The question here is at which pressure the density of Zr2AuBiO6 (P4/mmm) reaches 8.715 g/cm³, within 0.010 g/cm³. It is answered with PBEsol calculations in GPAW. For this question the available runs cover 0, 1.5, 3 and 6 GPa only.

The search begins at 0 GPa, where the result is 8.425 g/cm³. The value so far is too low, and since pressure raises the density, the next setting to try is 1.5 GPa, which gives 8.501 g/cm³. A linear estimate from the last two results puts the target near 5.7 GPa, so the next run is at 6 GPa, the closest setting available, and gives 8.716 g/cm³. This meets the target of 8.715 g/cm³ within the tolerance, and the search is complete.